Calculations with SevenNet-l3i5 in SevenNet 0.13.0 are used to identify which of 14 crystals of space group P-6m2 has an elastic constant C33 of 133.45 GPa, within 20.00 GPa. The candidates are treated one at a time.

The volume per atom of each candidate is known from earlier calculations and is listed below.

```
candidate	volume per atom (Å³)
HfVN2	10.3
TaW2N3	10.4
GdYTe2	30.2
Ta2Nb2CN3	11.2
Na2TaZnO4	14.4
EuAl9PdRh	18.8
YSc2AlO6	12.6
Na2NbZnO4	14.4
Pd4GePb	16.9
TiCo6Mo	11.5
Co2AuSn	17.1
Na2VZnO4	13.4
Sc2AlInO6	12.0
Sr2Cd5Co5	20.4
```

Earlier results for crystals of space group P-6m2 show that those with a larger volume per atom mostly have a lower elastic constant C33. This guides the choice of candidates. For Ta2Nb2CN3, the first candidate, the calculated elastic constant C33 is 477.44 GPa. With the value too high, Sr2Cd5Co5 is chosen next for its larger volume per atom of 20.4 Å³. Its result is 119.85 GPa. Having reached the target after two runs, the search ends with this crystal.